At which share of Si replaced by Sn does Si3GeO8 (P3) reach a formation energy of -1.54 eV/atom, within 0.06 eV/atom? We determine this by MACE-MPA-0+D3(BJ) calculations with MACE. The runs can only be carried out at the following settings: 0, 33.3, 66.7 and 100 %.

At 33.3 %, the first calculation gives -2.28 eV/atom.

That is too low. With one run we cannot tell which way to go, so a second run is made at 0 %. It gives -2.67 eV/atom.

A straight line through the two latest points gives about 96 %. We run the nearest available setting, 100 %, and get -1.52 eV/atom.

This lies within the tolerance around the target of -1.54 eV/atom, so the search ends after three runs.